We look for the strain along [001] under uniaxial stress that brings the Fermi velocity of TiTaRu2 (P4/mmm) to 2.887 ×10⁵ m/s, with a tolerance of 0.020 ×10⁵ m/s. Each run uses PBE in Elk. Only the settings -1, 0, +1 and +2 % are available for runs.

You start at 0 % and obtain 2.992 ×10⁵ m/s.

That is too high, and one run does not show which way to go, so the second run uses +2 %. It gives 3.298 ×10⁵ m/s.

A straight line through the two latest points meets the target at roughly −0.7 %. At −1 %, the nearest setting, the result is 2.892 ×10⁵ m/s.

With this result the search is complete.